### Biaxial strain in the (010) plane and the mean nearest-neighbour distance of Si2Ge7Sn3 (Cm)

At which biaxial strain in the (010) plane does the mean nearest-neighbour distance of Si2Ge7Sn3 (Cm) reach 2.4891 Å, within 0.0020 Å? Calculations with PBEsol in VASP answer this. The available settings are -2, -1, 0, +1 and +2 %. No others can be used.

We start at 0 %. The result is 2.4823 Å.

The value so far is too low. It is known that stretching a crystal usually moves its atoms apart. The next run therefore used +1 % and gave 2.4933 Å.

No setting meets the target of 2.4891 Å. It falls between the results for 0 % and +1 %, which are neighbours. Both miss the tolerance. +1 % comes closest, at 2.4933 Å. Linear interpolation places the target near +0.6 %.